### A survey of crystals of four elements for a chosen effective electron mass

The task is to find, among 8 crystals of four elements, a crystal with an effective electron mass of 0.542 mₑ, give or take 0.010 mₑ. Calculations with PBE, carried out in Quantum ESPRESSO, are made for one candidate after another. It should be kept in mind that the geometries come from a prior relaxation with PBEsol. Each candidate's band gap is available from earlier calculations, and the table that follows sets these values side by side.

```
candidate  structure  band gap (eV)
HfSi2GeO8       Cmm2          2.735
CaHgAsI         Pmm2          1.190
Cs2AlAgF6      Fm-3m          3.520
ScGa2InO6      P-3m1          2.216
Sc2AlInN4         Cm          1.344
La2AlGaO6     P4/mmm          3.475
Ga2InBiO6      P-3m1          0.954
LaLuTa2O8         P2          4.029
```

For crystals of four elements, earlier results suggest that the band gap and the effective electron mass tend to rise together: a larger band gap mostly comes with a larger effective electron mass. This guides the choice of candidates.

For the first candidate, LaLuTa2O8, the effective electron mass is found to be 1.841 mₑ.

Because the last value is too high, the next candidate should have a smaller band gap. Ga2InBiO6, at 0.954 eV, is chosen and yields 0.255 mₑ.

The linear estimate based on the two most recent results is a band gap of about 1.510 eV. Sc2AlInN4 comes closest among the remaining crystals, at 1.344 eV, and gives 0.533 mₑ.

This crystal is therefore the one the search was looking for.